We want the pressure that brings the lattice parameter c of CuBiO2 (P3m1) to 4.76 Å. A deviation of up to 0.01 Å is accepted. The runs use PBE, in Quantum ESPRESSO. We can only run the calculations at 0, 4, 8 and 16 GPa.

We start at 8 GPa. The result is 4.67 Å.

The result so far is too low. Physics gives a guide here: pressure usually shortens the lattice parameters. Following it, we choose 4 GPa and obtain 4.75 Å.

That is close enough to 4.76 Å. The search stops after two runs.